## Candidates with a given ionisation energy from films that contain silicon

Among 10 films that contain silicon, one with an ionisation energy within 0.10 eV of 4.86 eV is sought. Calculations with PBEsol in VASP are run for one candidate at a time. Each candidate's band gap comes from earlier calculations and is shown in the following table.

\begin{tabular}{lrrr}
\hline
candidate & crystal structure & film & band gap (eV) \\
\hline
Si3C(100) & Pmn2\_1 & 10.0 Å & 0.442 \\
Zn5Si5Se2C5S3(11-20) & – & 8 Å, Se at the surface & 0.795 \\
Si3Sn(001) & Cmcm & 4.0 Å, H-capped & 1.987 \\
Si5Ge3C2(010) & Cm & 3.5 Å & 0.589 \\
K2SiF6(110) & Fm-3m & 8.6 Å & 6.867 \\
Si2Ge3Sn(100) & I-4m2 & 4.1 Å, H-capped & 1.378 \\
Ga2SiGeO7(010) & Cm & 4.1 Å & 1.794 \\
Si5S2O8(100) & – & 10 Å, S at the surface & 0.577 \\
Zn2SiO4(110) & I-42d & 9.9 Å & 2.222 \\
CdSiTeC(11-20) & R3m & 7.8 Å & 0.742 \\
\hline
\end{tabular}

Earlier results for films that contain silicon show that those with a larger band gap mostly have a higher ionisation energy. This guides the choice of candidates.

For Zn2SiO4(110), the first candidate, the result is 7.73 eV.

The result exceeds the target. Moving to a smaller band gap, the next candidate is Si3C(100) (0.442 eV), which gives 4.86 eV.

This crystal is the one that was looked for, found after two runs.